Out of 13 films that contain sulfur, we want one whose electron affinity comes to 3.39 eV, with a tolerance of 0.09 eV. The electron affinity is computed with PBEsol in SIESTA 5.4.2, one candidate after another. Earlier calculations give the band gap for each of the candidates, as listed below.

| candidate | crystal structure | film | band gap (eV) |
|---|---|---|---|
| Li3AuS2(010) | Ibam | 5.6 Å | 2.377 |
| Sn2SeS(11-20) | R-3m | 4.1 Å | 1.223 |
| CdHg4S5(11-20) | R3m | 8.3 Å | 1.161 |
| Pb2SeS(11-20) | R-3m | 4.2 Å | 1.673 |
| SnPbSeS(11-20) | R3m | 8.4 Å | 0.908 |
| Ba6Sr5Pb4S15(100) | – | 11 Å, Pb at the surface | 0.989 |
| Na2SO4(010) | Fddd | 4.9 Å | 4.746 |
| Ge5Te3S2(010) | Cm | 8.0 Å | 0.732 |
| Zn5Se4S(100) | I-4m2 | 5.9 Å | 2.153 |
| Mg2Zn3S5(11-20) | R3m | 7.7 Å | 3.101 |
| MgZn2HgS4(11-20) | P3m1 | 5.9 Å | 2.508 |
| Mg5Te2S3(100) | I-4m2 | 6.4 Å | 2.000 |
| Si2SO3(100) | – | 8 Å, S at the surface | 0.519 |

Earlier results for films that contain sulfur show that those with a larger band gap mostly have a smaller electron affinity. We use this to guide the choice. For Mg2Zn3S5(11-20), the first crystal we try, the result is 3.14 eV. That is too low, so we move to a crystal with a smaller band gap: MgZn2HgS4(11-20), at 2.508 eV. It gives 3.41 eV. Its value is close enough to 3.39 eV, which makes it the crystal we wanted. The search took two runs.